Among 9 crystals that contain sulfur, one with a maximum atomic spin moment of 1.243 μB (within 0.040 μB) is sought. Candidates are calculated one after the other with PBE in FLEUR MaX-R8.1. All structures were relaxed with PBE+D3(BJ) before these calculations were carried out. The following table lists the previously calculated density of states near the Fermi level of each candidate.

| candidate | DOS within 0.2 eV of the Fermi level (states/eV per atom) |
|---|---|
| NbReS4 (P-6m2) | 0.707 |
| VSnSeS3 (P3m1) | 0.395 |
| V2Se3S (P3m1) | 0.416 |
| HfVS4 (P2/m) | 0.463 |
| ReMoSeS3 (P3m1) | 0.597 |
| VMoSe3S (P3m1) | 0.328 |
| VSnSe2S2 (C2/m) | 0.556 |
| NiPS3 (C2/m) | 0.273 |
| VMoS4 (P-6m2) | 0.322 |

Among crystals that contain sulfur, maximum atomic spin moment mostly falls as density of states near the Fermi level rises according to earlier results. This trend was used to pick the next candidate.

The first candidate is VSnSe2S2, for which a maximum atomic spin moment of 0.862 μB is obtained.

As the result is below the target, V2Se3S was chosen next for its lower density of states near the Fermi level (0.416 states/eV per atom). This gives 0.782 μB.

The result for V2Se3S moved away from the target, against the rule of thumb, so density of states near the Fermi level is evidently not all that matters. The search is continued. As the result is below the target, VMoS4 was chosen next for its lower density of states near the Fermi level (0.322 states/eV per atom). This gives 0.627 μB.

For VMoS4, the result went the wrong way despite its density of states near the Fermi level. Other factors besides density of states near the Fermi level clearly play a part, so further candidates are calculated. As the result is below the target, NiPS3 was chosen next for its lower density of states near the Fermi level (0.273 states/eV per atom). This gives 1.216 μB.

With the target of 1.243 μB matched within tolerance, the search ends at this crystal after four runs.